At what biaxial strain in the (010) plane does the density of GaInTe2 (I222) come to 6.37 g/cm³, within 0.02 g/cm³? To find out, calculations were run with PBEsol in the unnamed code. Calculations are available only at the settings -1, 0, +1 and +2 %.

The search begins at 0 %, where the result is 6.40 g/cm³. The value so far is too high. Since stretching a crystal usually lowers its density, the next run used +1 %, which gave 6.32 g/cm³. Although the target of 6.37 g/cm³ lies between the results for 0 % and +1 %, which are adjacent settings, neither result is within the tolerance. Of the two, 0 % comes closest, giving 6.40 g/cm³. Interpolating linearly between them, the target would be reached at about +0.4 %.